A search among crystals that contain cadmium for a given band gap

A band gap of 1.0 eV, within 0.1 eV, is to be found among 10 crystals that contain cadmium. Calculations with GLLB-SC in GPAW are carried out for one candidate at a time. Prior to these calculations, the structures had been relaxed with PBE. The table below lists the known mean atomic mass of each candidate.

```
candidate	structure	mean atomic mass (u)
Mg2ZnCdO4	P4mm	36.3
MgZnCd2Te4	Cm	103.1
SrCd2P2	P-3m1	74.9
CdHg5Te6	C2	156.7
ZnCd2S3	P3m1	64.4
BeCd2SeS2	Imm2	62.8
TiTl2CdTe4	I-42m	134.9
Cd6Te3Se2S	Cm	103.9
CdSnTeSe	Pmm2	109.4
MgCdS2	R-3m	50.2
```

The choice is guided by a trend seen in earlier results for crystals that contain cadmium: among them, a higher mean atomic mass mostly goes with a smaller band gap. For the first candidate, TiTl2CdTe4, the calculation gives 1.9 eV. To lower the result, a crystal with a higher mean atomic mass is required, and CdHg5Te6, with 156.7 u, is selected. It gives 1.0 eV. With this, the crystal that was sought has been found.